The question addressed is at which biaxial strain in the (001) plane the band gap of WSnO5 (Pm) comes to 1.696 eV, within 0.020 eV. It is answered with HSE06 calculations in the unnamed plane-wave code. Before these calculations, the structures were relaxed with PBEsol. Only the settings -1.6, -0.8, 0, +0.8 and +1.6 % are available for runs.

At 0 %, a value of 1.812 eV is obtained in the first run. The value exceeds the target. Since the direction is not known from a single run, a second run is made at +1.6 %, giving 1.709 eV. The target of 1.696 eV is thereby met within the tolerance. No further runs are needed.